This entry searches 13 crystals of space group C2/c for one whose band gap is 3.289 eV to within 0.100 eV. Candidates are calculated one after another with r2SCAN, using GPAW 26.7.0.

Earlier calculations have already provided the mean nearest-neighbour distance of every candidate, summarised in the table that follows.

```
candidate   mean nearest-neighbour distance (Å)
Sc2Al2InN5                                2.099
SiGe2SnO8                                 1.843
RhRu2                                     2.651
MgVF5                                     1.926
MgC2                                      1.592
TiGe2O6                                   1.762
SrC2                                      1.755
NiP2                                      2.196
NaSbS2                                    2.566
Ge2SnO6                                   1.778
SiGe2                                     2.395
LaNbS4                                    2.455
Na2PbO2                                   2.199
```

The choice is guided by earlier results for crystals of space group C2/c, in which the band gap mostly falls as the mean nearest-neighbour distance rises.

The search opens with MgVF5, for which the result is 1.055 eV.

To bring the result up, a crystal with a smaller mean nearest-neighbour distance is needed, and MgC2, with a mean nearest-neighbour distance of 1.592 Å, gives 3.318 eV.

The value is close enough to the target of 3.289 eV, so the search ends with this crystal.